A search among crystals that contain magnesium for a given density

The aim is to identify, among 13 crystals that contain magnesium, one with a density of 6.05 g/cm³ within 0.20 g/cm³. The candidates are calculated one after the other with PBEsol in GPAW 26.7.0.

Values of the mean atomic mass, known beforehand for every candidate, are collected in the following table.

```
candidate   structure  mean atomic mass (u)
Mg2HfSnO6          R3                    44
MgZnSe2            Cm                    62
CaMg2N2         P-3m1                    23
MgHg3O4         P-4m2                    86
Mg2GeH2O5        Imm2                    20
Mg2Cu3Si     P6_3/mmc                    45
Na2MgGeO4        Pmm2                    26
MgCdSi2As4        I-4                    62
Mg2SiGeO6          Cm                    25
MgHgAsBr          R3m                    95
SrMgHfTiO6      F-43m                    43
MgTa2O6      P4_2/mnm                    54
MgZnS2         P4/mmm                    38
```

The selection makes use of the observation, from earlier results for crystals that contain magnesium, that a higher mean atomic mass is mostly accompanied by a higher density. As the first candidate, Mg2HfSnO6 is taken. Its density comes out as 6.43 g/cm³. Since the value exceeds the target, a candidate with a lower mean atomic mass is chosen, namely MgZnS2 (38 u). The calculation yields 3.85 g/cm³. If the last two results are joined by a straight line, the target corresponds to a mean atomic mass of about 43 u. Among the remaining crystals, SrMgHfTiO6, at 43 u, lies nearest. It yields 5.76 g/cm³. For a target of 6.05 g/cm³, the results and the rule of the search point to a mean atomic mass between 43 u and 44 u. None of the candidates not yet computed has a mean atomic mass in this range, and the search was therefore concluded after three runs. The closest result was that of SrMgHfTiO6, at 5.76 g/cm³.